# A longitudinal speed of sound target and a screen of crystals of space group P4mm

Here the task is to pick, out of 15 crystals of space group P4mm, one whose longitudinal speed of sound is 2.097 km/s, within 0.200 km/s. Each candidate is run separately with PBE in VASP 6.6.1.

From earlier calculations, the volume per atom of each candidate is already known:

| candidate | volume per atom (Å³) |
|---|---|
| Mg2ZnCdO4 | 11.0 |
| Ba2TiPbO6 | 15.0 |
| AlGaCoRu | 12.8 |
| FeNiPtMo | 13.6 |
| Pb2BrClF2 | 22.3 |
| Hf3TiCN3 | 11.5 |
| BaCa2AsP | 36.7 |
| WMoSi2Ge2 | 14.5 |
| MoTeO6 | 14.0 |
| NbCr2MoN2 | 11.0 |
| MnAlCoCu | 12.6 |
| KNaLi2Se2 | 23.0 |
| Cs2Na2TeS | 36.1 |
| CsRbICl | 50.6 |
| ScAl2GaN4 | 9.7 |

For crystals of space group P4mm, earlier results suggest that a larger volume per atom usually comes with a lower longitudinal speed of sound, so the choice follows that trend.

The first candidate is Cs2Na2TeS, and its longitudinal speed of sound comes out as 2.818 km/s.

To bring the value down, BaCa2AsP is next, as its volume per atom is larger (36.7 Å³). The result is 3.710 km/s.

Against expectation, BaCa2AsP lands further from the target, which shows that volume per atom isn't the only factor. To bring the value down, CsRbICl is next, as its volume per atom is larger (50.6 Å³). The result is 2.134 km/s.

This crystal matches 2.097 km/s within tolerance, which ends the search.